Looking for a mean nearest-neighbour distance of 2.1847 Å within 0.0100 Å among 9 crystals that contain nitrogen, calculating one candidate at a time with SevenNet-l3i5 in SevenNet. The mean atomic mass of each candidate is already known:

| candidate | structure | mean atomic mass (u) |
|---|---|---|
| ZrSiN2O | Cc | 32.7 |
| Al2InN3 | Cm | 35.1 |
| HfTi3CN3 | P4mm | 47.0 |
| Nb2WCN2 | Amm2 | 68.3 |
| Ti3CN2 | P-3m1 | 30.6 |
| In2AsN | P3m1 | 79.6 |
| ZrHfTi2N4 | Pmmm | 52.7 |
| HfTi4N5 | Immm | 44.0 |
| CaTiN2 | P-6m2 | 29.0 |

The choice is guided by earlier results for crystals that contain nitrogen, where a higher mean atomic mass mostly came with a larger mean nearest-neighbour distance.

1. First candidate: ZrSiN2O, with a mean nearest-neighbour distance of 1.7429 Å.
2. Too low, so we chose In2AsN, with a higher mean atomic mass of 79.6 u. It gives 2.3279 Å.
3. The linear estimate points to a mean atomic mass of about 68.1 u. Closest among the rest is Nb2WCN2, with 68.3 u. Result: 2.2058 Å.
4. The last result is above the target, so the search moves to a lower mean atomic mass. ZrHfTi2N4, with 52.7 u, gives 2.1936 Å.

So this crystal is the one the search was after. Done after four runs.